Calculations with MACE-MPA-0 in MACE serve to find the thickness of a film with (010) faces that brings the mean nearest-neighbour distance of KCSN (Pbcm) to 1.709 Å, to within 0.002 Å. Calculations are available only at 6.6, 9.9, 13.1 and 16.4 Å, so the answer must be chosen from these settings.

Starting at 9.9 Å gives 1.724 Å.

The value is above the target. As a single point gives no direction, the next run is at 16.4 Å, which yields 1.746 Å.

After the step in the wrong direction, the search reverses and continues at 6.6 Å with a result of 1.709 Å.

With 1.709 Å at 6.6 Å, the target of 1.709 Å is met after three runs.